Among 11 crystals of space group C2, we look for one with a mean nearest-neighbour distance of 1.62 Å, to within 0.05 Å. Calculations use PBE in VASP 6.6.1, one candidate per run. For each candidate, the mean atomic mass is known in advance:

\begin{tabular}{lr}
\hline
candidate & mean atomic mass (u) \\
\hline
LaYSi2O7 & 36.0 \\
MgScZr6Si8 & 52.6 \\
Ge6Te3Se2S & 84.0 \\
HfCoNiSi2 & 70.5 \\
AlGaN2O8 & 21.1 \\
WSi3O8 & 33.0 \\
TaNbBi2 & 173.0 \\
Li2TaNbO6 & 38.4 \\
Al7InAs2P6 & 40.0 \\
RbK3Pd6Te8 & 103.4 \\
Cs2VBiO4 & 73.7 \\
\hline
\end{tabular}

Among crystals of space group C2, a higher mean atomic mass has mostly gone with a larger mean nearest-neighbour distance in earlier results, and this guides which candidate we try.

First up is Al7InAs2P6, which gives 2.41 Å.

That result is too high, so a crystal with a lower mean atomic mass comes next: AlGaN2O8, whose mean atomic mass is 21.1 u. It gives 1.46 Å.

A linear estimate based on the last two results gives a mean atomic mass of about 24.3 u. The closest remaining candidate, WSi3O8 with 33.0 u, gives 1.65 Å.

The value is within the tolerance, so the search ends with this crystal after three runs.